The task is to find, among 10 mercury-doped crystals, a crystal whose substitution energy is 2.66 eV to within 0.20 eV. I run PBEsol calculations in VASP for one candidate after another. I start from the distance to the site's neighbours of each candidate, known from earlier calculations:

| candidate | crystal structure | defect | mean distance to neighbours (Å) |
|---|---|---|---|
| Al3GaO6 | R3 | Hg-doped, cell of 40 atoms | 2.23 |
| Al2GaN3 | Cm | Hg-doped, cell of 36 atoms | 2.20 |
| Sc3InN4 | I4/mmm | Hg-doped, cell of 32 atoms | 2.36 |
| Na3AgO | Pm-3m | Hg-doped, cell of 35 atoms | 3.33 |
| AlGa2As2P | I-4m2 | Hg-doped, cell of 30 atoms | 2.57 |
| Al3Ru2 | I4/mmm | Hg-doped, cell of 25 atoms | 2.84 |
| Al2GaAsP2 | P3m1 | Hg-doped, cell of 24 atoms | 2.56 |
| GaCuS2 | R-3m | Hg-doped, cell of 28 atoms | 2.69 |
| NaIO2F2 | Cmcm | Hg-doped, cell of 24 atoms | 2.54 |
| Al2Ga3InN6 | P3m1 | Hg-doped, cell of 48 atoms | 2.20 |

Earlier results for mercury-doped crystals show that those with a larger distance to the site's neighbours mostly have a lower substitution energy. I use this to guide my choice.

For Hg-doped Sc3InN4, the first crystal I calculate, the result is 2.94 eV.

That is too high, so I turn to a crystal with a larger distance to the site's neighbours: Hg-doped NaIO2F2, whose distance to the site's neighbours is 2.54 Å. It gives 4.64 eV.

Contrary to the rule of thumb, Hg-doped NaIO2F2 takes the value further from the target. Evidently the distance to the site's neighbours does not decide everything, and I continue. To bring the value down, I go to a crystal with a larger distance to the site's neighbours: Hg-doped Al3Ru2 (2.84 Å). It gives 2.75 eV.

With this crystal I have found the one with 2.66 eV, after three runs in all.